### Finding a crystal with a chosen mean nearest-neighbour distance among crystals that contain magnesium

The question is which of 10 crystals that contain magnesium has a mean nearest-neighbour distance of 2.749 Å, within 0.040 Å. The mean nearest-neighbour distance is calculated with rVV10 in Quantum ESPRESSO, one candidate at a time. The table below gives the known mean atomic mass of each candidate.

| candidate | structure | mean atomic mass (u) |
|---|---|---|
| Mg2Ni | antifluorite | 35.77 |
| LaMg | CsCl type | 81.61 |
| Mg2Cu | antifluorite | 37.39 |
| MgS | P6_3mc | 28.18 |
| KMg2Ga | F-43m | 39.36 |
| MgCdO2 | P4/mmm | 42.18 |
| Mg2Pd | antifluorite | 51.68 |
| MgSiAs2 | I-42d | 50.56 |
| CaMgC2O6 | R-3 | 18.44 |
| MgCl2 | CdI2 type | 31.74 |

For crystals that contain magnesium, previous results suggest that the mean atomic mass and the mean nearest-neighbour distance tend to rise together. So a candidate with a higher mean atomic mass is likely to have a larger mean nearest-neighbour distance as well.

1. The first candidate is LaMg, and its mean nearest-neighbour distance comes out at 3.429 Å.
2. That is too high, so the next candidate should have a lower mean atomic mass: Mg2Pd, with 51.68 u. It gives 2.737 Å.

So this crystal is the one, found after two runs.